### Picking a crystal from crystals that contain oxygen to match a set volume per atom

I want to find, among 13 crystals that contain oxygen, one with a volume per atom of 10.279 Å³ within 0.300 Å³. Each candidate is calculated separately with SevenNet-l3i5 in SevenNet 0.13.0.

Known in advance is the mean atomic mass of each candidate, as follows.

| candidate | structure | mean atomic mass (u) |
|---|---|---|
| Ta3NbO10 | Pm | 57 |
| Ca2FeTeO6 | Fm-3m | 36 |
| Ba3SrNb2O9 | P-3m1 | 55 |
| Zr4GeO10 | Immm | 40 |
| ScInBi2O6 | R3 | 67 |
| La4Ni3O10 | I4/mmm | 52 |
| SnPbO3 | I4/m | 75 |
| LaSb3O9 | C222_1 | 50 |
| ScAlSi2O7 | C2 | 22 |
| Mg2ZrTiO6 | I4mm | 28 |
| Ba3HfTi2O9 | Pmm2 | 55 |
| YNbPb2O6 | Fm-3m | 69 |
| NbGaO4 | P2_1/c | 38 |

Earlier results for crystals that contain oxygen show that those with a higher mean atomic mass mostly have a larger volume per atom. I use this to choose the next candidate.

1. I begin with YNbPb2O6 and get a volume per atom of 15.193 Å³.
2. The value is too high, so the next candidate is NbGaO4, with a lower mean atomic mass of 38 u. It yields 10.346 Å³.

That matches the target of 10.279 Å³ within the tolerance, so I stop here.